The question is at which share of Te replaced by Se the density of Mo4Te5S3 (Pm) reaches 6.33 g/cm³, within 0.03 g/cm³. This can be answered with calculations using rev-vdW-DF2 in VASP. Only the following settings can be run: 0, 20, 60, 80 and 100 %.

Starting at 100 %, the calculation gives 6.19 g/cm³. The first run used a setting at one end of the range, and its value came out too low. That leaves only the settings on one side, so the next run uses 60 %. It gives 6.46 g/cm³. The linear estimate from the last two runs is about 79 %. The nearest setting I can use is 80 %, and it gives 6.34 g/cm³. At 80 % the result, 6.34 g/cm³, is close enough to 6.33 g/cm³, so the search ends after three runs.